At which strain along [0001] under uniaxial stress does the band gap of ScAlGaInO6 (R3) reach 2.920 eV, within 0.002 eV? We answer this with PBE calculations in ABINIT. We can only run the calculation at the following settings: -3, -1.5, 0, +1.5 and +3 %.

The first run, at 0 %, gives 2.896 eV. We are below the target and need a second point to find the direction. At -1.5 % the result is 2.915 eV. The direction was right, the step too short. At -3 %, further on, the result is 2.919 eV. This matches the target of 2.920 eV within the tolerance, so the search stops after three runs.